# Finding the pressure that gives HgSe (zinc blende) the wanted mean nearest-neighbour distance

Using GPAW with r2SCAN, I searched for the pressure at which the mean nearest-neighbour distance of HgSe (zinc blende) comes to 2.600 Å, within 0.005 Å. Calculations were possible at 0, 2, 4, 6 and 8 GPa, and at no other settings.

First run at 0 GPa: 2.684 Å.

The value so far is too high. Since pressure usually brings the atoms closer together, the next run goes to 2 GPa, which gives 2.651 Å.

A straight line through the last two runs reaches the target at about 5.1 GPa. The nearest available setting is 6 GPa, which gives 2.600 Å.

That is within the tolerance, so the search stops here.